Among 10 crystals that contain nitrogen, the aim is to find one with a minimum direct gap of 4.059 eV, within 0.100 eV, calculating one candidate at a time with mBJ in VASP 6.6.1. Before these calculations, all structures were relaxed with PBEsol. The following table gives the known mean atomic mass of every candidate.

```
candidate         mean atomic mass (u)
Hf3N4 (Fd-3m)                       84
Al2GaN3 (Cmc2_1)                    28
AlGaIn2N4 (I-4)                     48
Ge2SiN4 (Cc)                        33
LiSnNO (Pca2_1)                     39
BaSi6N8 (Imm2)                      28
Y3Si6N11 (P4bm)                     29
ZnSiN2 (R-3m)                       30
AlGa5N6 (Cm)                        38
ScAl5N6 (C2/m)                      22
```

As earlier results for crystals that contain nitrogen show, those with a higher mean atomic mass tend to have a smaller minimum direct gap, which serves as a guide in choosing candidates.

With AlGa5N6 as the first candidate, the result is 3.409 eV.

Since the value is too low, a crystal with a lower mean atomic mass is chosen next. This is Al2GaN3, with 28 u, and it gives 4.561 eV.

Linear estimation from the last two results gives a mean atomic mass of about 32 u. Of the remaining crystals, Ge2SiN4, at 33 u, lies nearest, and it yields 3.763 eV.

The last two results, joined by a straight line, point to a mean atomic mass of about 31 u. With 30 u, ZnSiN2 comes closest of the remaining candidates. Its result is 4.077 eV.

The tolerance is satisfied, which identifies this crystal as the one the search was looking for.